The aim is to find the shear strain between [110] and [001] at which NbAlRu2 (P4/mmm) has a Fermi velocity of 4.38 ×10⁵ m/s, within 0.01 ×10⁵ m/s. The Fermi velocity is calculated with LDA (VWN) in FLEUR MaX-R8.1. The crystal structures were relaxed beforehand with LDA. The settings at which a run can be performed are 0, +2.25, +4.5 and +6.75 %, and no intermediate values are available.

Starting point: 0 %, with a result of 4.52 ×10⁵ m/s.

The first run used the outermost setting and gave a value that is too high. Only settings on one side remain, so the next run uses +4.5 %. It gives 4.38 ×10⁵ m/s.

That lies within the tolerance, so no further run is needed. Total: two runs.